The search covers 8 arsenic-doped crystals that contain phosphorus. The goal is a gap between filled and empty levels of 0.697 eV, within 0.100 eV. One by one, candidates get a PBEsol calculation in Quantum ESPRESSO 7.5. Earlier calculations supply one number per candidate: its distance to the site's neighbours. The table gives these numbers.

```json
[
  {"candidate": "SrZn2P2", "crystal structure": "P-3m1", "defect": "As-doped, cell of 30 atoms", "mean distance to neighbours (Å)": 2.5227},
  {"candidate": "BaCd2P2", "crystal structure": "P-3m1", "defect": "As-doped, cell of 30 atoms", "mean distance to neighbours (Å)": 2.7322},
  {"candidate": "InP", "crystal structure": "zinc blende", "defect": "As-doped, cell of 32 atoms", "mean distance to neighbours (Å)": 2.5306},
  {"candidate": "GaAlP2", "crystal structure": "R3m", "defect": "As-doped, +4.5% biaxial strain in the (0001) plane, cell of 28 atoms", "mean distance to neighbours (Å)": 2.4876},
  {"candidate": "NbPO5", "crystal structure": "P4/nmm", "defect": "As-doped, cell of 28 atoms", "mean distance to neighbours (Å)": 1.6935},
  {"candidate": "AlGa3P2N2", "crystal structure": "Pm", "defect": "As-doped, cell of 32 atoms", "mean distance to neighbours (Å)": 2.3635},
  {"candidate": "BaLi2MgP2O8", "crystal structure": "P-3", "defect": "As-doped, cell of 42 atoms", "mean distance to neighbours (Å)": 1.7151},
  {"candidate": "TiP2O7", "crystal structure": "Pa-3", "defect": "As-doped, cell of 40 atoms", "mean distance to neighbours (Å)": 1.7013}
]
```

Earlier results give a useful hint, at least for arsenic-doped crystals that contain phosphorus. The distances to the site's neighbours and gaps between filled and empty levels mostly move in opposite directions. So a candidate with a larger distance to the site's neighbours likely has a smaller gap between filled and empty levels. The first candidate is As-doped InP. Its gap between filled and empty levels comes out at 0.494 eV. To bring the value up, we need a smaller distance to the site's neighbours. As-doped GaAlP2 has 2.4876 Å and gives 0.799 eV. Too high. As-doped SrZn2P2 has a larger distance to the site's neighbours, namely 2.5227 Å, so it comes next. It gives 0.696 eV. This is the crystal the search was looking for.